We look for the biaxial strain in the (010) plane at which Cu3Ag9Sn4 (Pm) has a volume per atom of 16.508 Å³ (to within 0.030 Å³), using PBEsol in VASP. Runs can be performed at -4.5, -3, -1.5 and 0 %, but not at any intermediate setting.

A first run at 0 % gives 17.128 Å³.

The result so far is too high. Since stretching a crystal usually gives it more volume, we move to -1.5 %, which gives 16.873 Å³.

By a linear estimate the target lies near -3.6 %. The nearest setting we can use is -3 %, which gives 16.677 Å³.

The last two runs suggest, on a straight line, a setting of about -4.3 %. We use -4.5 % and get 16.509 Å³.

The run at -4.5 % gives 16.509 Å³ and meets the target, so the search ends after four runs.